At which pressure does the lattice parameter a of ZnSnO2 (P4mm) come to 3.8533 Å, within 0.0030 Å? We answer this with calculations using r2SCAN+D3(BJ) in the unnamed plane-wave code. The setup permits runs at 0, 1, 2 and 4 GPa. No intermediate or further settings enter the calculation.

We begin with a run at 0 GPa. It gives 3.8693 Å.

So far the value is too high. We know that pressure usually shortens the lattice parameters. The next run therefore uses 2 GPa and returns 3.8412 Å.

A straight line through the two latest runs points to about 1.1 GPa. The closest available setting, 1 GPa, returns 3.8545 Å.

With this result inside the tolerance around the target of 3.8533 Å, the search concludes after three runs.